## Which of the crystals that contain nitrogen has the mean nearest-neighbour distance we want

The question is which of 9 crystals that contain nitrogen has a mean nearest-neighbour distance of 2.417 Å, within 0.040 Å. I calculated the mean nearest-neighbour distance for one candidate at a time, with HSE06 in the unnamed plane-wave code.

This table lists the known mean atomic mass of every candidate.

```
candidate         mean atomic mass (u)
Ga4P3N (Pm-3m)                   48.23
Hf2AlN (R-3m)                    99.49
Sc2TaN3O (Immm)                  46.98
Sc4GaN5 (R-3m)                   31.96
ScInN2 (P-6m2)                   46.95
CuAg2C3S3N3 (Cm)                 37.79
Ga3In2N5 (R3m)                   50.88
HC2N3 (Cmc2_1)                   11.18
AlIn3P3N (P3m1)                  59.80
```

I went by a trend seen in earlier results for crystals that contain nitrogen. Those with a higher mean atomic mass mostly have a larger mean nearest-neighbour distance.

1. I started with Sc2TaN3O, which gives 1.937 Å.
2. That is too low. So the next candidate has a higher mean atomic mass: Hf2AlN, at 99.49 u. It gives 2.415 Å.

That matches the target of 2.417 Å. The search ends with this crystal, after two runs.